### Search over biaxial strain in the (0001) plane for a chosen density of GaBP2 (R3m)

This search looks for the biaxial strain in the (0001) plane at which the density of GaBP2 (R3m) hits 3.774 g/cm³ to within 0.010 g/cm³, using PBE as implemented in VASP 6.6.1. Runs are possible only at -1.6, -0.8, 0, +0.8 and +1.6 %.

A first calculation at +1.6 % yields 3.580 g/cm³. Our last value was too low, and since stretching a crystal usually lowers its density, we know where to look next. The run at 0 % gives 3.677 g/cm³. A straight line through the last two runs reaches the target at about -1.60 %. The nearest setting we can use is -1.6 %, and it gives 3.777 g/cm³. That meets the target of 3.774 g/cm³ within the tolerance, so no further runs are needed.

Below is the full list of runs, in the same order as they were made.

| strain (%) | density (g/cm³) |
|---|---|
| 1.6 | 3.580 |
| 0 | 3.677 |
| -1.6 | 3.777 |